The aim is to determine the biaxial strain in the (0001) plane at which the band gap of Al2O3 (R-3c) reaches 5.880 eV to within 0.020 eV. The question is addressed through calculations with PBEsol in FLEUR MaX-R8.1. Runs were possible at -0.5, 0, +0.5 and +1 % only, and the discussion below is confined to these settings.

Beginning at 0 %, the first run returns 6.031 eV. Because the value is too high and one run does not show which way to move, a second setting, -0.5 %, is tried. The result there is 6.149 eV. The straight line defined by the last two results crosses the target at roughly +0.64 %. The run at +0.5 %, the nearest setting, gives 5.878 eV. The result agrees with the target of 5.880 eV to within the tolerance, so no further runs are required.

In summary, the complete sequence of runs is set out in the following table.

| strain (%) | band gap (eV) |
|---|---|
| 0 | 6.031 |
| -0.5 | 6.149 |
| 0.5 | 5.878 |